Target: a volume per atom of 31.639 Å³ for RbAlPBr (Cc), within 0.020 Å³. Setting varied: biaxial strain in the (100) plane. Method: PBEsol in VASP 6.6.1. The data set covers 0, +0.5, +1 and +1.5 % and no other settings.

The first run, at +0.5 %, gives 31.314 Å³.
The last value was too low. It is known that stretching a crystal usually gives it more volume. The next run therefore uses +1 %, and the result is 31.476 Å³.
Drawing a straight line through the last two results puts the target near +1.50 %. The closest setting we can use is +1.5 %. The result is 31.639 Å³.
That is within the tolerance. In total the search took three runs.